## Adjustment of biaxial strain in the (10-10) plane for a prescribed minimum direct gap of SiO2 (P6_222)

At which biaxial strain in the (10-10) plane does the minimum direct gap of SiO2 (P6_222) reach 5.80 eV, within 0.01 eV? This is determined by calculations with PBE in VASP. The geometries were taken from an earlier relaxation with PBEsol. No settings other than -2.4, -1.2, 0, +1.2 and +2.4 % were considered in the calculations.

First, a run at 0 % is performed, giving 5.70 eV.

The value is too low. Since one run does not show which way to go, a second run is made at -1.2 %. It gives 5.77 eV.

The last step was in the right direction but insufficient, so the search is continued at -2.4 %, where 5.80 eV is obtained.

The deviation from the target is within the tolerance. The search was therefore closed.